Search over 12 crystals that contain nitrogen for a formation energy of -1.18 eV/atom, to within 0.06 eV/atom. Calculations: PBEsol in Quantum ESPRESSO, one crystal at a time.

Earlier calculations already give the volume per atom of every candidate. Listed below.

```
candidate    structure  volume per atom (Å³)
YZnSiN3             Cc                12.225
Ti4V3N7           C2/m                 8.941
ScAlIn2N4         Cmmm                11.218
ZrHfNbN3          Imm2                11.220
Al3P2N           I-4m2                16.424
GaAuNCl            R3m                14.938
Sc3Al3Ga2N8         Pm                11.938
Zr2TiN3          P-3m1                10.979
TiMo2N        P6_3/mmc                13.366
ZrNb4N5           R-3m                10.722
HfNb2CN2          P3m1                11.015
Ba6LiBiN2        P-6m2                34.976
```

For crystals that contain nitrogen, a larger volume per atom has mostly gone with a higher formation energy in earlier results. This guides the choice here.

For Al3P2N, taken first, the calculated formation energy is -0.66 eV/atom.

The value is too high, so the next pick has a smaller volume per atom. ZrNb4N5, with 10.722 Å³, gives -1.36 eV/atom.

From a linear estimate the target should lie at a volume per atom of about 12.188 Å³. The nearest candidate still untried is YZnSiN3, at 12.225 Å³, which gives -1.15 eV/atom.

Match found: this is the crystal that was looked for. Search closed.